Using PBEsol in VASP 6.6.1, we calculate the elastic constant C33 of 12 crystals that contain yttrium one by one until a value of 162 GPa, within 10 GPa, is found.

The volume per atom of each candidate is known from earlier calculations and is listed below.

```json
[
  {"candidate": "Y2AlN3", "structure": "P-3m1", "volume per atom (Å³)": 12.294},
  {"candidate": "YCd", "structure": "CsCl type", "volume per atom (Å³)": 25.133},
  {"candidate": "Y4AsPSe3", "structure": "P-6m2", "volume per atom (Å³)": 26.516},
  {"candidate": "YAlGe", "structure": "I4_1md", "volume per atom (Å³)": 20.391},
  {"candidate": "YTi2S4I", "structure": "P4/mmm", "volume per atom (Å³)": 24.520},
  {"candidate": "Y3Zn2Cu", "structure": "P4/mmm", "volume per atom (Å³)": 21.200},
  {"candidate": "Y2O3", "structure": "R-3c", "volume per atom (Å³)": 14.273},
  {"candidate": "YBiO3", "structure": "P-3m1", "volume per atom (Å³)": 14.247},
  {"candidate": "YSc2InN4", "structure": "R-3m", "volume per atom (Å³)": 12.301},
  {"candidate": "LuYAl2O6", "structure": "P4/mmm", "volume per atom (Å³)": 9.786},
  {"candidate": "YTlS2", "structure": "R-3m", "volume per atom (Å³)": 25.039},
  {"candidate": "YGaInN3", "structure": "P3m1", "volume per atom (Å³)": 12.092}
]
```

For crystals that contain yttrium, earlier results indicate that the elastic constant C33 is mostly lower where the volume per atom is larger. This trend guides the search.

1. YTi2S4I is calculated first and gives an elastic constant C33 of 86 GPa.
2. Since the result falls short of the target, the next candidate has a smaller volume per atom. This is YAlGe (20.391 Å³), which gives 168 GPa.

It is the crystal that was looked for, and the search ends here.